### Adjusting strain along [010] under uniaxial stress to reach a target volume per atom in La2Al6AgAu (P4mm)

For La2Al6AgAu (P4mm), the strain along [010] under uniaxial stress is varied until the volume per atom comes to 20.433 Å³ within 0.020 Å³, with each run calculated by PBEsol in VASP. For now, the runs are limited to the settings -2, -1, 0, +1 and +2 %.

The first run, at 0 %, gives 20.525 Å³. Our value at this stage is too high, and stretching a crystal usually gives it more volume. The next setting is therefore -2 %, with a result of 20.325 Å³.

Following a linear estimate from the last two results, the target lies near -0.9 %, so the next run is at -1 %. It gives 20.425 Å³. Here the result falls within the tolerance around the target 20.433 Å³, and the search ends.